Calculations with MACE-MPA-0 in MACE determine at which pressure the lattice parameter c of Sc2TaVAl2As2 (Pm) reaches 7.147 Å, to within 0.007 Å. Only the settings 0, 1.5, 3 and 6 GPa can be computed.

At 3 GPa, the first run yields 7.074 Å. The current value is too low, and pressure usually shortens the lattice parameters. This points to 0 GPa as the next setting. It gives 7.151 Å. This is within the tolerance, so the search ends.